## Target electron affinity among films that contain antimony

This search looked among 13 films that contain antimony for one with an electron affinity of 4.39 eV, within 0.10 eV, calculating one candidate after another with PBEsol in Quantum ESPRESSO.

Each candidate's mean nearest-neighbour distance, known from previous calculations, is shown in the table below.

| candidate | crystal structure | film | mean nearest-neighbour distance (Å) |
|---|---|---|---|
| Sb4Te3Se3(110) | P-1 | 14.0 Å | 2.76 |
| Sr4Sb2O(100) | I4/mmm | 4.9 Å | 2.78 |
| SrCuSb(11-20) | P6_3/mmc | 8.9 Å | 2.73 |
| Ba2AgSb(110) | Heusler | 11.6 Å | 3.44 |
| Sb2PClO(100) | P4/nmm | 3.9 Å | 2.38 |
| Ga5Sb2As2P(11-20) | R3m | 8.2 Å | 2.45 |
| SrSb2O6(10-11) | P-31m | 7.0 Å | 2.02 |
| ZnSb2O6(100) | P4_2/mnm | 7.0 Å | 1.96 |
| GaIn4SbAs4(11-20) | R3m | 4.3 Å | 2.56 |
| CaZrNi2Sb2(11-20) | R3m | 6.5 Å | 2.56 |
| In3SbAs2(110) | – | 13 Å, Sb at the surface | 2.64 |
| Li2NbSbO6(010) | Amm2 | 10.0 Å | 1.89 |
| Ca2SbCl(11-20) | P3m1 | 9.2 Å | 2.81 |

Among films that contain antimony, earlier results had shown that the electron affinity was mostly smaller where the mean nearest-neighbour distance was larger. The candidates were picked with this in mind.

The calculation for ZnSb2O6(100), taken first, gave 6.49 eV. This was too high, so a crystal with a larger mean nearest-neighbour distance came next: In3SbAs2(110), whose mean nearest-neighbour distance was 2.64 Å. It gave 4.19 eV. The value was below the target. A smaller mean nearest-neighbour distance was needed, and GaIn4SbAs4(11-20), at 2.56 Å, gave 3.68 eV. With GaIn4SbAs4(11-20), the result moved away from the target despite its mean nearest-neighbour distance. The rule of thumb did not hold here, and the search went on. Being too low, the result pointed to a smaller mean nearest-neighbour distance. Sb2PClO(100) (2.38 Å) was calculated next and gave 4.22 eV. Being too low, the result pointed to a smaller mean nearest-neighbour distance. SrSb2O6(10-11) (2.02 Å) was calculated next and gave 4.39 eV. That result was within the tolerance, and the search among the crystals ended with this one.